For MgZn2CdO4 (R3m), we look for the biaxial strain in the (11-20) plane that gives a mean nearest-neighbour distance of 1.992 Å, to within 0.001 Å. Each run is a PBEsol calculation in Quantum ESPRESSO 7.5. The choice is restricted to 0, +0.75, +1.5 and +2.25 %, since these are the only settings at which a run can be made.

The search opens with a run at 0 %, which gives 1.986 Å.

So far the value is too low. Physics gives a clear hint here: stretching a crystal usually moves its atoms apart. Following that hint, we move to +0.75 % and obtain 1.992 Å. That is close enough to the target of 1.992 Å, so we stop.